## A crystal with a given volume per atom among crystals of space group P4/mmm

Calculations with MACE-MPA-0 in MACE 0.3.16 are run on 14 crystals of space group P4/mmm, one after the other, until one has a volume per atom of 15.21 Å³ within 0.20 Å³. For each candidate, the mean atomic mass is known in advance. The values are:

| candidate | mean atomic mass (u) |
|---|---|
| Al2CuRh | 55 |
| NbAlPb2O6 | 63 |
| Zn3GeO4 | 42 |
| Ti3SnPb2O9 | 55 |
| Cu5Ag | 71 |
| ZnCdCu2O4 | 46 |
| HfNiSi2 | 73 |
| Ti2AlCo | 45 |
| Al5PtW2 | 87 |
| YGaN2 | 47 |
| CaHf2PbO6 | 70 |
| BaSrPb2O6 | 74 |
| BaHf3O6 | 77 |
| SrZrSeO2 | 58 |

For crystals of space group P4/mmm, a higher mean atomic mass mostly goes with a larger volume per atom. The choice of candidate follows this.

The first candidate is HfNiSi2. Its volume per atom comes out at 14.09 Å³. The value is below the target, so we pick a higher mean atomic mass. BaHf3O6 has 77 u and gives 14.29 Å³. This is too low. A crystal with a higher mean atomic mass is next: Al5PtW2, with 87 u. It gives 15.10 Å³. This crystal is the one that was looked for.